This part looks for a crystal among 9 crystals of space group Pm whose density of states near the Fermi level is 0.402 states/eV per atom, with a tolerance of 0.010 states/eV per atom. Candidates are calculated one after the other with rev-vdW-DF2, using VASP. The crystal structures used here had been relaxed beforehand with a different method, PBE. The table below lists the known mean atomic mass for each of the candidates.

\begin{tabular}{lr}
\hline
candidate & mean atomic mass (u) \\
\hline
Ni3PdSi3Ge & 54.9 \\
TiNiMo2Si4 & 51.4 \\
Ti3PdSi2Ge2 & 56.4 \\
Ni3PdSi2Ge2 & 60.5 \\
PdPt3Si2Ge2 & 111.6 \\
PdPt3Si3Ge & 106.1 \\
Co3PdSi2Ge2 & 60.6 \\
Co3PdSi3Ge & 55.0 \\
NiPdIr2Si4 & 82.7 \\
\hline
\end{tabular}

For crystals of space group Pm, previous calculations suggest that a higher mean atomic mass usually goes together with a smaller value of the density of states near the Fermi level. The search made use of this trend. The first candidate is PdPt3Si2Ge2, and its density of states near the Fermi level comes out as 0.259 states/eV per atom. Since the result is below the target, a crystal with a lower mean atomic mass is chosen next. This is NiPdIr2Si4, whose mean atomic mass is 82.7 u, and it gives 0.268 states/eV per atom. The value is too low. The next choice is therefore Co3PdSi2Ge2, which has a lower mean atomic mass of 60.6 u, and its result is 0.405 states/eV per atom. This matches the target of 0.402 states/eV per atom within the tolerance, so the search among the crystals ends here.